Among 14 crystals that contain molybdenum, I looked for a formation energy of 0.55 eV/atom to within 0.08 eV/atom, calculating one candidate at a time with PBE in GPAW 26.7.0. Before choosing, it helps to look at the mean nearest-neighbour distance of the candidates, which earlier calculations have already supplied. The table below gathers them.

```
candidate    structure  mean nearest-neighbour distance (Å)
AgMo              R-3m                                 2.77
Hf4Mo2BN         P-3m1                                 2.47
HfMoSi4           Cmme                                 2.63
MgCdMo2O8           P2                                 1.88
TaMoN              R3m                                 2.16
Zr2TiMoSi8          P2                                 2.57
TaW2Mo          P4/mmm                                 2.78
Nb3Co3Ru5Mo       Pmm2                                 2.64
HfTiWMoO8         Pmmm                                 2.02
Ni2RhIrMo12       Fm-3                                 2.52
TaRe2Mo           P2/m                                 2.72
TaMoN2            Pmm2                                 2.20
VMoB4            P-6m2                                 1.90
MoSeO2          P4/mmm                                 2.06
```

Earlier results for crystals that contain molybdenum show that those with a larger mean nearest-neighbour distance mostly have a higher formation energy, and I used this to guide my choice.

1. The search opens with Ni2RhIrMo12, whose formation energy turns out to be −0.01 eV/atom.
2. Falling short of the target, I turned to a crystal with a larger mean nearest-neighbour distance, AgMo at 2.77 Å. It gives 0.50 eV/atom.

With this, the search is over: this crystal is the one I was after.